**Which of the crystals of the Cu3Au type has the Debye temperature we want?**

In this exercise I search 12 crystals of the Cu3Au type for a Debye temperature of 348.93 K, within 20.00 K, calculating one candidate at a time with LDA in SIESTA.

The table below lists the mean nearest-neighbour distance of each candidate, taken from earlier calculations.

| candidate | mean nearest-neighbour distance (Å) |
|---|---|
| HfZn3 | 2.7561 |
| FeNi3 | 2.4374 |
| Au3Sn | 2.9513 |
| TaFe3 | 2.5354 |
| ScSi3 | 2.7557 |
| ZnAu3 | 2.8268 |
| PdIr3 | 2.6995 |
| Fe3Sn | 2.6226 |
| GaAu3 | 2.8583 |
| TaZn3 | 2.6892 |
| NiPd3 | 2.6551 |
| VFe3 | 2.4465 |

To pick candidates, I rely on what earlier results show for crystals of the Cu3Au type: those with a larger mean nearest-neighbour distance mostly have a lower Debye temperature.

I begin the search with Fe3Sn and obtain 385.97 K. The result is above the target. I therefore choose NiPd3, with a larger mean nearest-neighbour distance of 2.6551 Å, and get 348.22 K. This is the crystal I was looking for, so the search ends after two runs.